Question: at which biaxial strain in the (010) plane does WMo3S8 (Pmm2) reach a density of 5.56 g/cm³, to within 0.01 g/cm³? The answer comes from r2SCAN+D3(BJ) calculations run in VASP 6.6.1. Runs exist for -0.75, 0, +0.75 and +1.5 % and for no other settings.

The first run, at 0 %, gives 5.63 g/cm³. So far the result is too high. We know that stretching a crystal usually lowers its density, so the search moves to +1.5 %. That run gives 5.50 g/cm³. From the last two runs, a linear estimate gives roughly +0.81 %. The next run is at +0.75 %, the nearest available, and gives 5.56 g/cm³. That result is within the tolerance, which ends the search.

All runs mentioned so far are collected below, in the order they were carried out.

| strain (%) | density (g/cm³) |
|---|---|
| 0 | 5.63 |
| 1.5 | 5.50 |
| 0.75 | 5.56 |